Using N12 in VASP, we search for the pressure that brings the minimum direct gap of Ba2Bi2O5 (P2_1/c) to 2.12 eV, accepting any result within 0.01 eV. Before these calculations, the structures had already been relaxed with r2SCAN. We can run the calculation at 0, 1.5, 3 and 4.5 GPa, but not at settings between these values.

A first run at 0 GPa yields 2.16 eV.

The first run already used the setting at the end of the range, and its value came out too high. Only settings on one side remain, so the next run used 3 GPa, which gave 2.10 eV.

Drawing a straight line through the last two results puts the target at roughly 2.0 GPa. The next run was therefore at 1.5 GPa, the nearest available setting, and gives 2.12 eV.

That result falls inside the tolerance, and the search ends after three runs.